## Finding a crystal with a target maximum instantaneous d-shell moment among crystals that contain zirconium

I looked for a crystal among 11 crystals that contain zirconium whose maximum instantaneous d-shell moment is 1.60 μB to within 0.02 μB, computing one at a time with PBEsol+DMFT in w2dynamics 1.1.5 on the bands of Quantum ESPRESSO 7.5. Geometries come from an earlier relaxation with PBEsol. The calculations assume a paramagnet at 600 K.

Earlier calculations give the maximum lasting d-shell moment of each candidate:

```
candidate,max. lasting moment of a d shell (μB)
ZrGa5Co (P4/mmm),0.075
ZrV3C4 (Pm-3m),0.172
Zr2HfTiN2 (Amm2),0.072
ZrWMoN3 (Imm2),0.157
ZrTaV4 (F-43m),0.283
ZrTiNbN3 (Imm2),0.108
Zr3Al3PdRh2 (P-62m),0.023
Zr2HfVS8 (C222),1.057
ZrCrMoN3 (Imm2),0.576
ZrFePb (Ima2),0.469
ZrTaV4 (Pmma),0.305
```

The choice uses a trend from earlier results for crystals that contain zirconium: where the maximum lasting d-shell moment is larger, the maximum instantaneous d-shell moment is mostly larger too. ZrWMoN3 goes first and gives a maximum instantaneous d-shell moment of 1.69 μB. Too high. A smaller maximum lasting d-shell moment should help, so Zr2HfTiN2 (0.072 μB) comes next and yields 1.50 μB. Joining the last two results by a straight line, the target falls at a maximum lasting d-shell moment of about 0.117 μB. Next is ZrTiNbN3, at 0.108 μB: 1.60 μB. So this one matches 1.60 μB, and the search ends here.